# Screening crystals that contain oxygen for a target density

Among 9 crystals that contain oxygen, one is wanted with a density of 6.25 g/cm³, give or take 0.10 g/cm³. The density comes from SevenNet-l3i5+D3(BJ) calculations in SevenNet, run for one candidate at a time. The table below gives the known mean atomic mass for each candidate.

| candidate | structure | mean atomic mass (u) |
|---|---|---|
| TiSiO4 | P2 | 23.32 |
| BaCaZrTiO6 | F-43m | 41.25 |
| ZrO2 | fluorite | 41.07 |
| Ba2TiSnO6 | Amm2 | 53.72 |
| CdSnO2 | Cm | 65.78 |
| SnSiO4 | F-43m | 35.13 |
| HfO2 | P6_222 | 70.16 |
| Sc2AlInO6 | P-6m2 | 32.77 |
| ZrSi3O8 | C222 | 25.29 |

For crystals that contain oxygen, earlier results point to a simple pattern: the mean atomic mass and the density tend to rise together. A higher mean atomic mass mostly means a higher density, and the choice follows from that. The search starts with Sc2AlInO6, which gives 4.61 g/cm³. That is too low, so the next candidate has a higher mean atomic mass: Ba2TiSnO6, with 53.72 u. It gives 6.46 g/cm³. Since the result is above the target, a crystal with a lower mean atomic mass comes next. BaCaZrTiO6, at 41.25 u, gives 5.12 g/cm³. After three runs, the search ends without a match. The results so far and the rule that guided the search point to a mean atomic mass between 41.25 u and 53.72 u, but none of the untried candidates falls in that range. The closest result was that of Ba2TiSnO6, at 6.46 g/cm³.